For GaInP2 (P3m1), the strain along [0001] under uniaxial stress is to be found at which the minimum direct gap equals 0.58 eV within 0.01 eV. To this end, a series of calculations is performed in Quantum ESPRESSO with PBEsol. Runs were possible at -1, 0, +1 and +2 % only, and the discussion below is confined to these settings.

At 0 %, the initial calculation yields a value of 0.61 eV. The value lies above the target. To establish the direction of the dependence, the calculation is repeated at +1 %, where the result is 0.58 eV. This lies within the tolerance, and the search therefore ends after two runs.